Determination of the strain along [010] under uniaxial stress at which ZrTi2GeO8 (P2) attains a prescribed mean nearest-neighbour distance

For ZrTi2GeO8 (P2), the strain along [010] under uniaxial stress is sought at which a mean nearest-neighbour distance of 1.9444 Å is obtained, with a tolerance of 0.0006 Å. All runs were carried out with PBE in Quantum ESPRESSO. Only the settings -1.5, 0, +1.5 and +3 % could be sampled in the runs.

The initial run is performed at +3 % and gives 1.9479 Å. Because stretching a crystal usually moves its atoms apart, and the current value is too high, the search was moved to +1.5 %. There, 1.9445 Å was obtained. The result therefore agrees with the target of 1.9444 Å within the tolerance, so no further runs were made. In total, two runs were required.